Out of 14 crystals of space group P-6m2 that contain copper, I wanted one whose basal-plane Drude plasma energy came to 6.24 eV within 0.08 eV. I ran PBE calculations in VASP 6.6.1, one candidate after another.

Values of volume per atom for all candidates were available from earlier calculations, as follows:

```
candidate	volume per atom (Å³)
InCu2Sb	19.4
Ni2CuMo	12.6
CoNi2Cu	11.2
Co2NiCu	11.2
Ni2CuRu	12.1
Al2NiCu	13.2
NiCuIr2	13.3
Co2CuAg	13.1
Co3Cu	11.1
Co2CuRu	12.0
Cu2AgSn	18.4
Cu2SnBi	20.8
NiCuPt2	13.9
Ni2CuPt	12.7
```

I relied on a trend seen in earlier results for crystals of space group P-6m2 that contain copper: a larger volume per atom mostly came with a higher basal-plane Drude plasma energy.

My first pick was InCu2Sb, with a result of 7.33 eV.

Too high, so I moved to a smaller volume per atom and tried NiCuPt2, whose volume per atom is 13.9 Å³. The result was 6.42 eV.

A straight line through the last two results put the target at a volume per atom of about 12.8 Å³. Of the crystals left, Ni2CuPt came nearest (12.7 Å³), and it gave 6.22 eV.

With this crystal inside the tolerance, the search was complete after three runs.